Which of 13 crystals of space group Cmmm has a mean nearest-neighbour distance of 2.791 Å within 0.040 Å? The mean nearest-neighbour distance is calculated with r2SCAN in the unnamed code, one candidate at a time. The known mean atomic mass of the candidates is as follows:

| candidate | mean atomic mass (u) |
|---|---|
| W4C3 | 110 |
| Ta3VC4 | 80 |
| Al2W | 79 |
| ZnAu3 | 164 |
| TiTa4Al18W | 60 |
| Al3Ir5 | 130 |
| Sc2TaNbO8 | 41 |
| InPO4 | 35 |
| Al3Au5 | 133 |
| BaSrO4 | 48 |
| Ni3PtSi8 | 50 |
| YIn3N4 | 61 |
| Li7Pb2 | 51 |

The choice uses the trend found earlier for crystals of space group Cmmm: a higher mean atomic mass mostly comes with a larger mean nearest-neighbour distance.

The search begins with Al3Ir5, with a mean nearest-neighbour distance of 2.591 Å. Too low. The next candidate has a higher mean atomic mass: ZnAu3, at 164 u, gives 2.823 Å. This is the crystal sought, and the search ends.